**Candidates for a given maximum zone-centre phonon frequency without LO shift from crystals that contain yttrium**

This search covers 15 crystals that contain yttrium. The target is a maximum zone-centre phonon frequency without LO shift of 728.4 cm⁻¹, within 20.0 cm⁻¹. SevenNet-0 calculations in SevenNet 0.13.0 are run for one candidate at a time. The candidates and their volumes per atom, known from earlier calculations, are shown in the table below.

```
candidate   structure  volume per atom (Å³)
KYCuO3           Imm2                13.874
YVRu2          P4/mmm                16.510
YZrHf2           Pmm2                24.643
YCrO3             R3c                11.590
La2LuYO6         P3m1                14.853
YSc2InO6          R32                12.836
Y2Al8Co        P4/mmm                18.005
YGaO3            R-3c                11.376
YAlPt2P        P4/nmm                18.583
YAlO3            Imma                10.438
YAlNi4          P-6m2                14.232
YScAl2O6           R3                10.309
PrYO2F2           R3m                14.588
YScN2          P4/mmm                13.296
GdLu4Y3O12         Pm                13.715
```

Earlier results for crystals that contain yttrium show that those with a larger volume per atom mostly have a lower maximum zone-centre phonon frequency without LO shift. This trend guides the choice of candidates.

Candidate one is YAlPt2P. Its calculated maximum zone-centre phonon frequency without LO shift is 310.2 cm⁻¹. The value is below the target. The next candidate needs a smaller volume per atom. YScAl2O6 has 10.309 Å³ and gives 720.0 cm⁻¹. This matches the target of 728.4 cm⁻¹ within the tolerance. It is the crystal that was sought.